Target: ionisation energy = 3.4 eV ± 0.2 eV. Candidates: 11 films with (0001) faces. Method: PBEsol in Quantum ESPRESSO, one candidate per run. Values of band gap for the candidates, from earlier calculations:

\begin{tabular}{lrrr}
\hline
candidate & crystal structure & film & band gap (eV) \\
\hline
Rb3Sb(0001) & P6\_3/mmc & 5.6 Å & 0.35 \\
Sr3GaN3(0001) & P6\_3/m & 13.4 Å & 0.65 \\
Al2O3(0001) & – & 13 Å, Al at the surface & 4.91 \\
LiNbO3(0001) & R-3 & 9.4 Å & 4.05 \\
Ga2O3(0001) & R-3c & 6.7 Å & 3.14 \\
Ba3GaN3(0001) & P6\_3/m & 8.5 Å & 0.60 \\
AlP(0001) & R-3m & 6.6 Å & 1.50 \\
C(0001) & P6\_3/mmc & 8.3 Å, H-capped & 2.72 \\
SrCd2As2(0001) & P-3m1 & 14.7 Å & 0.19 \\
Si3Br(0001) & – & 10 Å, H-capped, Br at the surface & 0.55 \\
Ge15As2N18(0001) & – & 8 Å, As at the surface & 0.93 \\
\hline
\end{tabular}

In earlier results for films with (0001) faces, the ionisation energy mostly rises with the band gap: a larger band gap goes with a higher ionisation energy. The candidates are chosen accordingly. Starting with Rb3Sb(0001), the calculated ionisation energy is 2.1 eV. The value is below the target, which calls for a larger band gap. AlP(0001), at 1.50 eV, gives 5.6 eV. A linear estimate gives about 0.78 eV for the band gap required. Among the candidates not yet calculated, Sr3GaN3(0001) is closest at 0.65 eV. Its result is 3.5 eV. The tolerance is met, and this crystal is the one looked for. The search took three runs.